The task is to determine the pressure that brings the lattice parameter a of GaAuSe2 (P3m1) to 4.2105 Å within 0.0040 Å. All runs use PBE in VASP 6.6.1. The set of permitted settings is 0, 1, 2 and 3 GPa. Runs outside this set are not possible.

The first run, at 0 GPa, gives 4.2627 Å. The current value is too high. Since pressure usually shortens the lattice parameters, the next run uses 2 GPa. It gives 4.2128 Å. This is within tolerance of the target, and the search ends.